## Ca2PI (R-3m): the share of P replaced by As required for a given longitudinal speed of sound

What share of P replaced by As brings the longitudinal speed of sound of Ca2PI (R-3m) to 3.845 km/s, within 0.030 km/s? This was settled by calculations with PET-OMAD-S, using UPET 0.3.1. Calculations are restricted to the settings 0, 33.3, 66.7 and 100 %, and no others can be run.

The search was started at 33.3 %, where 4.053 km/s was obtained. Too high a value was obtained, and one run does not show which way to go. A second run at 100 % gave 3.766 km/s. A linear estimate from the last two runs puts the target at about 82 %, so the nearest setting available, 66.7 %, was used next. It gave 3.901 km/s. The target of 3.845 km/s could not be met within the tolerance. It falls between the results for 66.7 % and 100 %, two neighbouring settings, and of these 66.7 % is closer, with 3.901 km/s. Interpolating linearly between the two results places the target at about 81 %.